Finding the biaxial strain in the (001) plane that gives GeSnO4 (P2_1/c) a chosen minimum direct gap

Let us ask at what biaxial strain in the (001) plane the minimum direct gap of GeSnO4 (P2_1/c) equals 1.350 eV, allowing a tolerance of 0.030 eV. The answer comes from calculations with SCAN, made in VASP. The crystal structures had been relaxed beforehand with another method, PBEsol. For this question the available settings are -1.6, -0.8, 0, +0.8 and +1.6 %, and the answer must be drawn from among them.

We begin at -1.6 % and obtain 1.837 eV. A value that is too high at the very edge of the range leaves only one side to search. Of the settings on that side, -0.8 % comes next. It gives 1.673 eV.

A linear estimate from the last two runs places the target near +0.78 %. We take the nearest available setting, +0.8 %, and obtain 1.331 eV. This is close enough to the target, and no further run is needed.